Which of 9 crystals that contain bismuth has a band gap of 1.64 eV, within 0.07 eV? We answer this by calculating candidates one by one with PBE in CP2K 2026.2. The following table gives the known mean atomic mass for every candidate.

| candidate | structure | mean atomic mass (u) |
|---|---|---|
| In3Ag3BiSb | Pm | 124.9 |
| KGe2BiP4 | I-4 | 64.7 |
| BiClF2 | P4/mmm | 70.6 |
| NiBi | NiAs type | 133.8 |
| K2AgBi | Cmcm | 98.8 |
| Li2ScBiS4 | C2/m | 49.5 |
| Al4Bi3AsO12 | R3m | 50.1 |
| Cs12BiSb3 | Pm-3m | 135.6 |
| Lu3NiPt2Bi3 | Imm2 | 177.9 |

Earlier results for crystals that contain bismuth show that those with a higher mean atomic mass mostly have a smaller band gap. This guides the choice of the next candidate.

Starting with Lu3NiPt2Bi3, we obtain 0.00 eV. The result is too low. Following the rule of thumb, we pick K2AgBi, which has a lower mean atomic mass of 98.8 u, and obtain 0.75 eV. This is too low, so we turn to a crystal with a lower mean atomic mass: Al4Bi3AsO12, with 50.1 u. It gives 2.63 eV. The last two results, taken along a straight line, point to a mean atomic mass of about 75.7 u. Among those left, BiClF2 with 70.6 u is nearest, and it gives 1.67 eV. This crystal is the one we were looking for, found after four runs.